# The biaxial strain in the (0001) plane that gives TlBiSe2 (R-3m) a chosen in-plane stress

For TlBiSe2 (R-3m), the in-plane stress depends on biaxial strain in the (0001) plane. The aim is a value of −1.713 GPa, within 0.200 GPa. The calculations are done with PBEsol in VASP. The settings at which a calculation may be performed are restricted to -2.4, -1.2, +1.2 and +2.4 %.

Start at +1.2 %. The result is 0.771 GPa. So far the result was too high. It is known that more stretching needs more tensile stress. That pointed to −2.4 % as the next setting. The run gave −1.618 GPa. This is within the tolerance. The search ends here.